### Setting the pressure to hit a target band gap for Si2CO6 (C2)

The question was which pressure brings the band gap of Si2CO6 (C2) to 6.48 eV, give or take 0.02 eV. I answered it with LDA runs in VASP 6.6.1. We can only run it at 0, 2, 4, 6 and 8 GPa.

I began with a run at 0 GPa. It came out at 6.27 eV. The first run used a setting at one end of the range, and its value was too low. So only settings on one side are left. Next I tried 2 GPa. It gives 6.38 eV. Drawing a straight line through the last two points gives about 3.8 GPa. The closest I could run was 4 GPa, which gave 6.48 eV. This lies within the tolerance of the target. The search took three runs.